Here's the question. At what pressure does the density of SiO2 (P6_322) reach 2.155 g/cm³, within 0.020 g/cm³? We answer it with PBE calculations in Quantum ESPRESSO. The choices are 0, 2, 4, 6 and 8 GPa. Those are the only settings we can run.

Let's begin at 0 GPa. We get 2.054 g/cm³. So far the value is too low. We know that pressure raises the density. So the next setting is 2 GPa. It gives 2.167 g/cm³. That is within the tolerance. We stop here. Between the runs, an interpolation puts exactly 2.155 g/cm³ near 1.79 GPa.